For SrCu2O3 (Cmmm), we look for the biaxial strain in the (001) plane that brings the volume per atom to 13.10 Å³, allowing a deviation of 0.03 Å³, and we do so by running SevenNet-l3i5 calculations in SevenNet 0.13.0. The only settings at which we can run the calculation are -3, -2, -1 and 0 %.

The first run, at 0 %, gives 13.60 Å³.

So far the result is too high. Physics tells us that stretching a crystal usually gives it more volume, and following that hint we move to −1 %, where the value comes out at 13.42 Å³.

A linear estimate from the last two runs places the target near −2.8 %. The nearest setting we can use is −3 %, and there the calculation gives 13.08 Å³.

Since this is within the tolerance of the target, the search ends at this point.